One at a time, 10 crystals of space group Pmn2_1 are calculated with HSE06@PBE in GPAW until one has a band gap of 1.3 eV, within 0.2 eV. Relaxation of the structures was done separately, with PBEsol.

For all candidates the mean atomic mass is known beforehand:

| candidate | mean atomic mass (u) |
|---|---|
| MgZn2S3 | 42 |
| GaHO2 | 26 |
| MgZn3S4 | 44 |
| InHO2 | 37 |
| AlInAs2 | 73 |
| MgHg2S3 | 87 |
| InAlN2 | 42 |
| OsSnS | 114 |
| AlHO2 | 15 |
| GeSnO4 | 43 |

Earlier results for crystals of space group Pmn2_1 show that those with a higher mean atomic mass mostly have lower values of band gap. This guides the choice. The first candidate is GeSnO4, with a band gap of 2.8 eV. This is more than the target, which points toward a higher mean atomic mass. MgZn3S4, with 44 u, gives 3.7 eV. Moving to MgZn3S4 took the result away from the target, so the mean atomic mass is only a rough guide. The search goes on. To bring the value down, the next candidate has a higher mean atomic mass. This is AlInAs2 at 73 u, giving 1.4 eV. That meets the target of 1.3 eV, and the search stops after three runs.